The question is at which share of Mg replaced by Cd the lattice parameter b of MgCN2 (R-3m) reaches 3.531 Å, within 0.010 Å. We answer it with PBEsol calculations in VASP. Keep in mind that the calculations are available at 0, 33.3, 66.7 and 100 % and at no other settings.

We start at 0 %. This gives 3.255 Å. Starting from an extreme setting, the first result was too low. Settings on that side are exhausted by definition, so we move inward to 33.3 %. The result there is 3.346 Å.

Since the last step moved toward the target without reaching it, we go further, to 66.7 %, and obtain 3.438 Å. Right direction, not far enough. At 100 %, further along, we get 3.535 Å. This falls inside the tolerance, so no further runs are needed. In total the search took four runs.